### A search of crystals of three elements for a given band gap

The target is a band gap of 3.83 eV, within 0.20 eV. The candidates are 12 crystals of three elements. They are calculated one after the other with r2SCAN+rVV10 in the unnamed plane-wave code. Each candidate's mean atomic mass is already available. The table shows it:

| candidate | mean atomic mass (u) |
|---|---|
| BaPtSb (P-6m2) | 151.4 |
| BaZrO3 (cubic perovskite) | 55.3 |
| CaV2O6 (C2/m) | 26.4 |
| CsPbBr3 (cubic perovskite) | 116.0 |
| KMgF3 (cubic perovskite) | 24.1 |
| CsPbI3 (cubic perovskite) | 144.2 |
| TlMnCl3 (cubic perovskite) | 73.1 |
| K2CO3 (P6_3/mmc) | 23.0 |
| CsPbF3 (cubic perovskite) | 79.4 |
| CaMgF4 (R-3m) | 23.4 |
| CsPbCl3 (cubic perovskite) | 89.3 |
| ScOF (P4/nmm) | 26.7 |

Earlier results for crystals of three elements show that a higher mean atomic mass mostly goes with a smaller band gap. This guides the choice among these candidates.

First comes BaPtSb. The calculated band gap is 0.00 eV.

The value falls short. A lower mean atomic mass should help, so TlMnCl3 (73.1 u) is next. It gives 2.09 eV.

Too low. Next comes ScOF, whose mean atomic mass is lower at 26.7 u. Its result is 4.93 eV.

A straight line through the two latest results hits the target at a mean atomic mass of roughly 44.7 u. The best match left is BaZrO3 with 55.3 u. Its value is 3.74 eV.

Its result lies within the tolerance of the target value, 3.83 eV. This crystal is the one sought.